# KZnF3 (cubic perovskite): pressure required for a target minimum optical phonon frequency

Calculations with PBEsol in VASP 6.6.1 determine at which pressure the minimum optical phonon frequency of KZnF3 (cubic perovskite) reaches 145.8 cm⁻¹ within 1.0 cm⁻¹. The accessible settings are limited to 0, 3, 6 and 12 GPa.

A first run at 0 GPa gives 120.3 cm⁻¹.

The first run, at the limit of the available settings, gave too low a value. Only the settings on one side are left, and 6 GPa is tried next: 141.0 cm⁻¹.

The result moved toward the target without reaching it, so we continue to 12 GPa, which gives 145.7 cm⁻¹.

The target of 145.8 cm⁻¹ is thus met within tolerance, after three runs.